The aim is to find the biaxial strain in the (0001) plane at which the minimum direct gap of K2NaCl3 (P-3m1) reaches 5.208 eV, within 0.004 eV. This is determined with PBE calculations in FLEUR. The crystal structures had been relaxed with PBEsol before these calculations. Runs are available at -1.5, -0.75, 0, +0.75 and +1.5 % and at no intermediate or further settings.

The run at 0 % is the first and gives 5.160 eV. The result is too low. A second run at -1.5 % is needed to see the direction of the change and gives 5.218 eV. Since the target is between the values at -1.5 % and 0 %, -0.75 % is chosen next. The result is 5.207 eV. This is within the tolerance, so the search ends after three runs.